Which of the crystals of three elements has the wanted band gap

The aim is to find, among 11 crystals of three elements, one with a band gap of 1.25 eV, within 0.10 eV. Candidates are calculated one by one with MS2 in GPAW. All geometries come from an earlier relaxation with PBE. The table lists the known mean atomic mass for each candidate.

| candidate | mean atomic mass (u) |
|---|---|
| GeSiC2 (I-42d) | 31.2 |
| Ni2SiGe (Pmc2_1) | 54.5 |
| HfTiGe2 (Cmmm) | 92.9 |
| MgZnO2 (Pmc2_1) | 30.4 |
| LiIn2Ir (Heusler) | 107.2 |
| PdPtSi4 (R-3m) | 69.0 |
| SiSnC2 (P-4m2) | 42.7 |
| GaAlN2 (Pmn2_1) | 31.2 |
| AlGa2N3 (Cm) | 34.7 |
| GaIn3S6 (R3) | 60.7 |
| InBAs2 (P3m1) | 68.9 |

Among crystals of three elements, a higher mean atomic mass has mostly gone with a smaller band gap in earlier results. The choice follows this trend.

Starting with GaAlN2 gives 2.94 eV.

That is too high, so the next candidate has a higher mean atomic mass: PdPtSi4, at 69.0 u. It gives 0.00 eV.

By a straight line through the two latest results, the target lies near a mean atomic mass of 52.9 u. Ni2SiGe, at 54.5 u, is nearest and gives 0.00 eV.

The result falls short of the target, so a crystal with a lower mean atomic mass follows. AlGa2N3, with 34.7 u, gives 2.54 eV.

A straight line through the last two results puts the target at a mean atomic mass of about 44.8 u. SiSnC2 comes nearest among those left, at 42.7 u, and gives 1.24 eV.

The result lies within the tolerance, so this is the crystal being sought.